At which strain along [100] under uniaxial stress does the mean nearest-neighbour distance of AlPtMo6 (P-4m2) come to 2.5539 Å, within 0.0010 Å? I tried to answer this with SevenNet-0 calculations in SevenNet. I could only run the calculations at -3, -1.5, 0, +1.5 and +3 %, so the answer has to come from those settings.

At −3 %, the result is 2.5404 Å. So far the value was too low. It is well established that stretching a crystal usually moves its atoms apart, so the next setting to try was −1.5 %, and it gave 2.5545 Å. That is close enough to the target of 2.5539 Å, so the search ends after two runs. An interpolation between the runs suggests that exactly 2.5539 Å is reached near −1.56 %.